Ti (hcp): biaxial strain in the (0001) plane required for a specified basal-plane Drude plasma energy

The task is to find the biaxial strain in the (0001) plane at which the basal-plane Drude plasma energy of Ti (hcp) reaches 3.78 eV, within 0.01 eV. Each run is a PBEsol calculation in VASP. Runs are available only at the following settings: -1.5, 0, +1.5 and +3 %.

The initial run is made at +1.5 % and gives 4.04 eV. This is too high, and one run does not show which way to go. A second run at -1.5 % gives 3.78 eV. The result matches the target 3.78 eV within the tolerance, so no further runs are needed.